**Determination of the biaxial strain in the (0001) plane at which MoSeS (R3m) attains a prescribed band gap**

For MoSeS (R3m), the biaxial strain in the (0001) plane is sought at which the band gap amounts to 0.70 eV, with a tolerance of 0.01 eV. Calculations with PBE+D3(BJ) in the unnamed code serve to find it. The settings open to calculation are restricted to -3, -2, -1 and 0 %.

The search is begun at 0 %, where 0.67 eV is obtained. The first run was made at the outermost setting available, and the value it gave lies below the target. Only settings on one side therefore remain, and the next run is made at -2 %, which gives 0.74 eV.

A straight line drawn through the last two points meets the target at about -0.9 %. The next run is carried out at the nearest available setting, -1 %, with the result 0.70 eV. The deviation from the target of 0.70 eV is within the tolerance, so the search stops here, after three runs in all.